Search among crystals that contain nitrogen for a set minimum direct gap

Goal: among 11 crystals that contain nitrogen, find one with a minimum direct gap of 1.8 eV (tolerance 0.1 eV). Each candidate is calculated separately in GPAW 26.7.0 at the HSE06@PBE level. Relaxation of the structures was done separately, with PBEsol, before the runs listed here.

Already available for all candidates is the mean atomic mass:

```
candidate,mean atomic mass (u)
MgSiN2 (I-42d),20
SiC2N4 (Pm),15
KLiSnN2 (P-4m2),39
Ge2SnN4 (R3m),46
Sr2ZnN2 (I4/mmm),54
AlGa2P2N (Cm),40
MgGa2GeN4 (Pmm2),37
Al6P5N (P31m),28
Mg3Al2N4 (C2/c),20
Al3Ga2BN6 (P31m),26
Hf2SiN4 (I-42d),63
```

Earlier results for crystals that contain nitrogen show that those with a higher mean atomic mass mostly have a smaller minimum direct gap. This guides the choice.

First candidate: Al6P5N, with a minimum direct gap of 2.5 eV. To bring the value down, MgGa2GeN4 is chosen (mean atomic mass 37 u, higher). Result: 2.4 eV. The result is above target. Next comes AlGa2P2N, whose mean atomic mass is higher at 40 u, and it gives 1.3 eV. By a straight-line estimate the target lies at a mean atomic mass of about 39 u. Next is KLiSnN2 (39 u), the closest left: 1.7 eV. Close enough to 1.8 eV, so this crystal is the answer. Stopped after four runs.